It is to be determined at which strain along [001] under uniaxial stress the maximum zone-centre phonon frequency without LO shift of TiSi (Cmmm) reaches 381.5 cm⁻¹, within 0.9 cm⁻¹. This is answered by calculations with PET-MAD-S 1.6 in UPET. The available settings are limited to -2.4, -1.6, -0.8 and 0 %, and no runs are possible at other values.

Starting at 0 %, the first result is 364.5 cm⁻¹. The first run was made at the extreme setting of the range, and the value obtained there was too low. Only settings on one side remain, so -1.6 % is run next. It gives 376.6 cm⁻¹. A linear estimate places the target at about -2.25 %. Since -2.4 % is the nearest setting available, the next run is made there, with a result of 382.0 cm⁻¹. With this result inside the tolerance, the search is complete after three runs.